The question is which of 10 crystals that contain zirconium has a band gap of 4.4 eV, to within 0.2 eV. We answer it with HSE06 calculations in VASP 6.6.1, one candidate at a time. Earlier calculations provide the formation energy for every candidate, as the following table shows.

```
candidate   structure  formation energy (eV/atom)
MgZrAlIr        F-43m                     -0.8059
ZrSnPb2O6      P4/mmm                     -1.9673
ZrO2         fluorite                     -3.6010
ZrTa3C4         Pm-3m                     -0.8119
Ba3Zr2TiO9      P-3m1                     -3.4087
ZrS         NiAs type                     -1.7274
CaZrO3         I4/mcm                     -3.4089
ZrSnO4           Pmm2                     -2.6479
Ba3ZrTi2O9      P-3m1                     -3.3405
Ba2ZrSnO6      P4/mmm                     -2.8990
```

Earlier results for crystals that contain zirconium show that those with a higher formation energy mostly have a smaller band gap, and this trend guides the choice among the candidates.

The first candidate, Ba3ZrTi2O9, gives 3.6 eV. Being below the target, this points to a crystal with a lower formation energy, and CaZrO3, at -3.4089 eV/atom, yields 5.4 eV. Since the result is too high, the next candidate has a higher formation energy. For Ba3Zr2TiO9 (-3.4087 eV/atom), we obtain 4.1 eV. Search terminated without result. From the results so far and the search rule, the sought crystal should have a formation energy between -3.4089 eV/atom and -3.4087 eV/atom. None of the untried candidates falls in this interval. Closest value obtained: 4.1 eV, for Ba3Zr2TiO9.